We look for the thickness of a film with (110) faces at which CdTe (zinc blende) has a minimum direct gap of 1.31 eV. A difference of 0.02 eV is allowed. The runs use PBEsol in GPAW. Only a fixed set of settings can be used. These are 6.9, 9.2, 11.5 and 13.8 Å.

At 13.8 Å, the first run gives 1.22 eV. We started at an extreme setting. The value there is too low. This leaves settings on one side only. Next comes 11.5 Å, with a result of 1.31 eV. The value matches 1.31 eV within the tolerance, and no further run is needed.